Using PBEsol in the unnamed plane-wave code, we look for a crystal with a band gap of 2.12 eV, within 0.10 eV, among 12 crystals that contain nitrogen. The candidates are calculated one by one. Each candidate comes with a known mean atomic mass, shown in this table.

| candidate | mean atomic mass (u) |
|---|---|
| TaCuN2 (R-3m) | 68.13 |
| Ta2N (P-31m) | 125.30 |
| Hf2N (P-31m) | 123.66 |
| Sr2TaNO3 (Immm) | 59.74 |
| HfN (zinc blende) | 96.25 |
| RbVN2 (I-42d) | 41.11 |
| GaN (P3m1) | 41.87 |
| Ge3N4 (P31c) | 39.13 |
| NbN (rock salt) | 53.46 |
| BN (Pm-3n) | 12.41 |
| Cu3N (ReO3 type) | 51.16 |
| Be3N2 (R3m) | 11.01 |

To choose the next candidate, we use a trend seen in earlier results for crystals that contain nitrogen: those with a higher mean atomic mass mostly have a smaller band gap.

1. We start with TaCuN2. Its band gap is 0.38 eV.
2. Too low. Next is Be3N2, whose mean atomic mass is lower, at 11.01 u. Its result is 2.66 eV.
3. From a linear estimate based on the last two runs, the target should lie at a mean atomic mass near 24.54 u. The closest candidate left is BN, with 12.41 u. Its result is 4.39 eV.
4. BN does not follow the rule of thumb and moves us away from the target. The mean atomic mass is only a rough guide, so we carry on. Since we are above the target, we move to a higher mean atomic mass and try Sr2TaNO3, with a mean atomic mass of 59.74 u. This gives 0.59 eV.
5. A linear estimate gives a mean atomic mass of about 40.68 u for the target. The nearest remaining candidate is RbVN2 (41.11 u), which gives 0.67 eV.
6. The result is below the target. We therefore pick a crystal with a lower mean atomic mass, Ge3N4 (39.13 u), and get 2.19 eV.

We are within the tolerance now, so the search stops here with this crystal after six runs.